At which biaxial strain in the (0001) plane does the minimum direct gap of AlInAsP (R3m) reach 0.80 eV, within 0.01 eV? Calculations with PBEsol+D3(BJ) in VASP are used to find out. No setting other than 0, +1, +2 and +3 % is available for a run.

Run one is made at 0 % and gives 0.89 eV. A value too high at the extreme setting leaves settings on one side only. Of these, +2 % comes next. Its result is 0.84 eV. The last two runs, joined by a straight line, meet the target near +3.6 %. Of the available settings, +3 % is closest. It gives 0.80 eV. This meets the tolerance. The search is complete.